## Which of the crystals of space group P-6m2 has the wanted longitudinal speed of sound

Goal: a longitudinal speed of sound of 6.03 km/s, with a tolerance of 0.20 km/s. Candidates: 12 crystals of space group P-6m2. Method: PET-MAD-S 1.6 in UPET, one crystal per run.

For each candidate, earlier calculations have already given the volume per atom:

\begin{tabular}{lr}
\hline
candidate & volume per atom (Å³) \\
\hline
HfMo2N3 & 10.64 \\
HfMo3N4 & 10.34 \\
AlAg & 16.67 \\
W2SiC & 12.50 \\
TaRuGe & 15.26 \\
Cr2CO & 8.36 \\
Tl3Br2Cl & 35.89 \\
V2SiAs2S2 & 17.75 \\
TaNbVN3 & 10.13 \\
TaNbRuC & 13.83 \\
Hf2TaNbN4 & 11.01 \\
HfPt4Ge & 16.28 \\
\hline
\end{tabular}

For crystals of space group P-6m2, a larger volume per atom has mostly come with a lower longitudinal speed of sound in earlier results, and the choice uses this.

A first run on HfMo2N3 returns a longitudinal speed of sound of 6.91 km/s. Too high. A crystal with a larger volume per atom comes next: TaNbRuC, at 13.83 Å³. It gives 5.47 km/s. Joining the last two results by a straight line points to a volume per atom of roughly 12.59 Å³. W2SiC lies nearest with 12.50 Å³ and yields 5.91 km/s. At 5.91 km/s, W2SiC is close enough to 6.03 km/s. This took three runs in all.